At which pressure does the density of ZnAu (CsCl type) reach 13.64 g/cm³, within 0.04 g/cm³? Runs with PBE in the unnamed code answer this. The choice is limited to -2, -1, 0, 0.3, 0.7, 1.5, 3, 5, 7.5 and 10 GPa, since calculations are possible at these settings and at no others.

First, 0 GPa: the run gives 13.46 g/cm³.

It is known that pressure raises the density. Because the current value is too low, the next run used 0.3 GPa and obtained 13.50 g/cm³.

By a straight line through the last two runs, the target lies at about 1.35 GPa. Taking the nearest setting, 1.5 GPa, the result is 13.63 g/cm³.

This is within the tolerance. The search is complete after three runs.